Searching among crystals that contain bismuth for a given Debye temperature

Here the search runs over 14 crystals that contain bismuth. The aim is a Debye temperature of 201 K, within 10 K, and each candidate is calculated separately with SevenNet-0 in SevenNet 0.13.0.

We begin from the mean nearest-neighbour distance of the candidates, available from earlier calculations and listed below.

```
candidate      structure  mean nearest-neighbour distance (Å)
La2AlBiO6            R-3                               2.0909
Be6BiAsP2           Fmm2                               2.2162
YBi2                Cmce                               3.1951
La2RuBiO6             R3                               2.1937
Sr2TaBiO6            R-3                               2.1482
ScAlBi2O6          P-6m2                               2.0644
Na6BiAs            P-6m2                               3.0440
Al3BiO6               C2                               1.7869
MnBiS2Cl            C2/m                               2.5899
NaFe4BiO8            R3m                               2.0318
Sc6InBiN8           C2/m                               2.2367
KHf2BiO6            Amm2                               2.1462
Ba2Na4SrCaBi4       C2/m                               3.2561
ScBi           rock salt                               3.0234
```

In earlier results for crystals that contain bismuth, the crystals whose mean nearest-neighbour distance is larger mostly have a Debye temperature that is lower. This trend guides the choice.

For Na6BiAs, the first candidate, the calculation gives a Debye temperature of 152 K. To bring the value up, we move to a smaller mean nearest-neighbour distance and take ScBi, at 3.0234 Å. The calculation gives 161 K. Since the value is too low, the next candidate is MnBiS2Cl, with a smaller mean nearest-neighbour distance of 2.5899 Å. Its result is 206 K. With this, the crystal that matches the target of 201 K has been found.